**Selecting from crystals that contain oxygen by mean nearest-neighbour distance**

A mean nearest-neighbour distance of 1.97 Å, within 0.02 Å, is sought among 10 crystals that contain oxygen, calculating the candidates one by one with PET-OMAD-S+D3(BJ) in UPET. For all candidates, the mean atomic mass is known in advance:

| candidate | structure | mean atomic mass (u) |
|---|---|---|
| TiSi2O6 | C222 | 22.23 |
| CrTeO6 | Pm | 34.45 |
| Ca2GeO4 | I4/mmm | 30.97 |
| SiO2 | Fd-3m | 20.03 |
| ScNbO4 | Pmn2_1 | 33.64 |
| ZrHf2SiO8 | Amm2 | 50.36 |
| KLaMgTeO6 | F-43m | 42.59 |
| BaTi2PbO6 | Amm2 | 53.63 |
| BaTiO3 | Amm2 | 46.64 |
| AlInO3 | P6_3/mmc | 37.96 |

Earlier results for crystals that contain oxygen show that those with a higher mean atomic mass mostly have a larger mean nearest-neighbour distance. The choice of candidate follows this rule.

1. Starting with KLaMgTeO6, the result is 2.13 Å.
2. Since the result is too high, ScNbO4 is taken next, with its lower mean atomic mass of 33.64 u. It gives 1.97 Å.

The result meets the target of 1.97 Å within the tolerance, so this is the crystal sought.